Finding the strain along [1-100] under uniaxial stress that gives Ga2InAs2P (P3m1) a set volume per atom

GFN1-xTB calculations in tblite are used to find the strain along [1-100] under uniaxial stress at which Ga2InAs2P (P3m1) has a volume per atom of 23.77 Å³, to within 0.02 Å³. Only the settings -3.6, -2.4, -1.2 and 0 % are open for runs.

At 0 % the calculation gives 24.16 Å³. The last result is too high, and stretching a crystal usually gives it more volume. The next run therefore uses -2.4 % and gives 23.91 Å³.

Drawing a straight line through the last two results gives about -3.7 %. -3.6 % is the nearest setting and yields 23.78 Å³. That is near enough to 23.77 Å³, so the search ends after three runs.